The question is which share of Cd replaced by Mg brings the mean nearest-neighbour distance of CdTe (zinc blende) to 2.7906 Å, with a tolerance of 0.0006 Å. It is answered with PBEsol calculations in VASP. Results can be obtained for 0, 25, 50, 75 and 100 %, and for no setting in between or beyond.

The search begins at 0 %, which gives 2.8114 Å. The first run used the setting at one end of the range. Its value was too high. Only settings on one side are left, so 25 % is next. It gives 2.7961 Å. The last step went the right way but not far enough, so the next run is at 50 %. It gives 2.7927 Å. Fitting a straight line to the last two results puts the target near 65 %. The run is made at 75 %, the nearest available setting, giving 2.7906 Å. The run at 75 % gives 2.7906 Å, which meets the target of 2.7906 Å after four runs.